# Screening crystals that contain germanium for a given effective electron mass

We search 13 crystals that contain germanium for an effective electron mass of 1.174 mₑ, within 0.030 mₑ, calculating one candidate at a time with PBE in CP2K. Each crystal structure had been relaxed with rev-vdW-DF2 beforehand.

For each candidate, the band gap is already known from previous calculations:

```
candidate   structure  band gap (eV)
ZnGeO2           P4mm          1.569
Sc2Ge2S5        P-3m1          0.940
Ga2Ge2O5        P-3m1          0.699
GePbO2           P4mm          0.907
Ge4TeSe2S          Cm          0.632
Y2Ge2O5         P-3m1          0.592
GeSnS2         Pmc2_1          0.908
Ge8Se7S            Pm          0.683
Sc2Ge2O5        P-3m1          0.986
Ge3SnO4            Pm          0.930
GeF2       P2_12_12_1          4.101
Sc2Ge2Se5       P-3m1          0.769
Ge2BiSbS5        P3m1          0.487
```

The choice of candidate follows a pattern seen earlier for crystals that contain germanium. Where the band gap is larger, the effective electron mass is mostly larger as well. We begin with Sc2Ge2O5. Its effective electron mass comes out as 0.606 mₑ. To raise the result, we choose ZnGeO2, whose band gap of 1.569 eV is larger. The calculation gives 0.835 mₑ. The last value is too low. A larger band gap points to GeF2, at 4.101 eV, which gives 1.183 mₑ. The search stops here, since this crystal meets the requirement. It took three runs.